Using SIESTA and PBEsol, the minimum optical phonon frequency is calculated for candidates from a set of 14 crystals of space group R3m, one at a time, until a value within 6.0 cm⁻¹ of 175.0 cm⁻¹ is found.

Table: volume per atom of each candidate, taken from earlier calculations.

```
candidate  volume per atom (Å³)
GaBN2                      8.66
LiBSe2                    18.28
ZnSnN2                    13.72
NaSeCN                    21.54
Cd2BiCl                   33.80
In2SbAs                   31.73
SiPbC2                    14.25
AlSbP2                    25.53
NbMoCN                    10.67
ZnCd3SeS3                 23.73
InBN2                     10.56
In2AsN                    21.78
TiSiC2                    11.74
Zn2TeS                    24.02
```

Earlier results for crystals of space group R3m show that those with a larger volume per atom mostly have a lower minimum optical phonon frequency. This guides the choice of candidates.

Candidate 1: TiSiC2. Calculated minimum optical phonon frequency: 161.9 cm⁻¹. Since the value falls short of the target, the search moves to a smaller volume per atom. InBN2, at 10.56 Å³, gives 173.5 cm⁻¹. This crystal meets the criterion, which concludes the search.